The ionisation energy as a search criterion across films with (101) faces that contain oxygen

This search covers 14 films with (101) faces that contain oxygen. We seek an ionisation energy of 7.119 eV within 0.200 eV. Each candidate is calculated in turn with HSE06 in the unnamed code.

Earlier calculations provide the following values of band gap.

| candidate | crystal structure | film | band gap (eV) |
|---|---|---|---|
| LaNbO4(101) | I4_1/a | 4.9 Å | 5.8 |
| HfGeO4(101) | I4_1/a | 4.4 Å | 5.2 |
| TiO2(101) | I4_1/amd | 14.0 Å | 4.0 |
| HfO2(101) | P4_2/nmc | 8.8 Å | 6.0 |
| GeO2(101) | P4_12_12 | 8.2 Å | 5.3 |
| Ba3Lu2O6(101) | I4/mmm | 12.6 Å | 3.9 |
| SiO2(101) | P4_12_12 | 12.3 Å | 7.3 |
| CaWO4(101) | I4_1/a | 9.5 Å | 6.0 |
| ScVO4(101) | I4_1/a | 8.8 Å | 4.4 |
| LaZnPO(101) | P4/nmm | 7.3 Å | 2.0 |
| BiVO4(101) | I4_1/a | 4.7 Å | 4.6 |
| BeO(101) | P4_2/mnm | 9.3 Å | 7.2 |
| Sr3Al2O6(101) | I4/mmm | 3.7 Å | 4.0 |
| YVO4(101) | I4_1/a | 13.7 Å | 4.7 |

This trend holds for films with (101) faces that contain oxygen in earlier results: a larger band gap mostly means a higher ionisation energy. It guides the next choice.

1. For BeO(101), the first candidate, the ionisation energy is 8.365 eV.
2. Since the value is too high, we try HfO2(101). Its band gap of 6.0 eV is smaller. The result is 7.742 eV.
3. A straight line through the last two results puts the target at a band gap of about 4.8 eV. Of the remaining candidates, YVO4(101) comes nearest, at 4.7 eV. It gives 6.934 eV.

YVO4(101) meets the target of 7.119 eV with 6.934 eV. This took three runs.